### Screening crystals of two elements by mean nearest-neighbour distance

Search across 14 crystals of two elements. Target mean nearest-neighbour distance: 2.946 Å ± 0.040 Å. Each candidate is run with PET-MAD-S 1.6 in UPET. The table lists the known mean atomic mass of each candidate.

<table>
<tr><th>candidate</th><th>structure</th><th>mean atomic mass (u)</th></tr>
<tr><td>AlPt</td><td>P2_13</td><td>111.0</td></tr>
<tr><td>BP</td><td>wurtzite</td><td>20.9</td></tr>
<tr><td>TaW6</td><td>C2/m</td><td>183.4</td></tr>
<tr><td>In2S3</td><td>Cc</td><td>65.2</td></tr>
<tr><td>Mg5Au</td><td>R32</td><td>53.1</td></tr>
<tr><td>SrTe2</td><td>Pa-3</td><td>114.3</td></tr>
<tr><td>Ti5Se4</td><td>I4/m</td><td>61.7</td></tr>
<tr><td>BaP2</td><td>P6/mmm</td><td>66.4</td></tr>
<tr><td>In2Bi</td><td>P-6m2</td><td>146.2</td></tr>
<tr><td>Pd2Pb3</td><td>P-3m1</td><td>166.9</td></tr>
<tr><td>Ti3Pd</td><td>Pm-3n</td><td>62.5</td></tr>
<tr><td>TaZn2</td><td>P6_3/mmc</td><td>103.9</td></tr>
<tr><td>Nb2N3</td><td>P-3m1</td><td>45.6</td></tr>
<tr><td>Zr5Si3</td><td>P6_3/mcm</td><td>67.5</td></tr>
</table>

Earlier results on crystals of two elements show a trend: where mean atomic mass is higher, mean nearest-neighbour distance is mostly larger. Candidates are chosen with this in mind.

First candidate: BP. Mean nearest-neighbour distance: 1.963 Å. Result too low. Next candidate In2Bi, mean atomic mass 146.2 u, higher than before. Result 3.212 Å. A straight line through the last two results puts the target at a mean atomic mass of about 119.5 u. Closest remaining: SrTe2 (114.3 u), giving 2.954 Å. That matches the target of 2.946 Å, so this crystal is the answer. Search closed after three runs.